Target: a density of 5.745 g/cm³, within 0.200 g/cm³, among 15 crystals that contain oxygen. Each candidate is calculated separately with MACE-MPA-0+D3(BJ) in MACE.

Known mean atomic mass for all candidates:

\begin{tabular}{lr}
\hline
candidate & mean atomic mass (u) \\
\hline
AlNO4 (P3\_121) & 17.50 \\
CsCdN3O6 (R3) & 34.85 \\
CaMg2Hg3O6 (C2/m) & 65.54 \\
ScInCu2O4 (C2/m) & 43.86 \\
YScO3 (R3c) & 36.37 \\
LuTaO4 (P-4m2) & 69.99 \\
ScInCdO4 (R3m) & 48.03 \\
Bi2BrClO2 (Imma) & 94.22 \\
BaCu2O2 (I4\_1/amd) & 59.28 \\
LuYGa2O6 (I-42m) & 49.93 \\
CsLaZrHfO6 (Cm) & 63.75 \\
TiPbSO2 (P4/mmm) & 63.83 \\
CaZrAl2O6 (P4/mmm) & 28.13 \\
SiO2 (Cmce) & 20.03 \\
Hf2TiSnO8 (P3m1) & 54.30 \\
\hline
\end{tabular}

Guide for the choice: in earlier results for crystals that contain oxygen, those with a higher mean atomic mass mostly also have a higher density.

Candidate 1 is CaMg2Hg3O6, with a density of 7.423 g/cm³. That's too high, so next is a crystal with a lower mean atomic mass: ScInCdO4, at 48.03 u. It gives 5.722 g/cm³. ScInCdO4 meets the target of 5.745 g/cm³ with 5.722 g/cm³, after two runs.